Among 17 crystals that contain aluminium, one with a maximum zone-centre phonon frequency without LO shift of 958.6 cm⁻¹, within 20.0 cm⁻¹, was sought by calculating candidates in sequence with UPET and PET-MAD-S 1.6+D3(BJ).

For each candidate, the mean nearest-neighbour distance was already available from earlier calculations. These values are as follows.

| candidate | structure | mean nearest-neighbour distance (Å) |
|---|---|---|
| AlGa3TlN5 | R3m | 1.945 |
| AlB5Sb6 | Amm2 | 2.175 |
| Al4GaP5 | Imm2 | 2.357 |
| CaAlSbO | P6_3mc | 2.136 |
| AlGa4Sb3AsP | Cm | 2.493 |
| AlGa2As3 | Cmc2_1 | 2.442 |
| AlGa2InSe4 | P3m1 | 2.498 |
| GaAl3N4 | P3m1 | 1.894 |
| AlSe | P-6m2 | 2.446 |
| Al4GaAs5 | Cm | 2.445 |
| AlGaSe3 | Cm | 2.422 |
| Al3Ga5Te8 | P3m1 | 2.563 |
| Al5SbAs3P | Imm2 | 2.455 |
| AlBN2 | P-4m2 | 1.687 |
| YScAlN3 | I4mm | 2.049 |
| Al2InP3 | I-4m2 | 2.396 |
| ZnAlGaO4 | R3m | 1.919 |

Earlier results show a tendency among crystals that contain aluminium: a larger mean nearest-neighbour distance mostly goes with a lower maximum zone-centre phonon frequency without LO shift. This served as a guide for the choice.

A first calculation for Al5SbAs3P gave 425.6 cm⁻¹.

This is too low, so I turned to a crystal with a smaller mean nearest-neighbour distance: AlBN2, whose mean nearest-neighbour distance is 1.687 Å. It gave 969.2 cm⁻¹.

That places the crystal within the tolerance, and the search among the candidates ended there.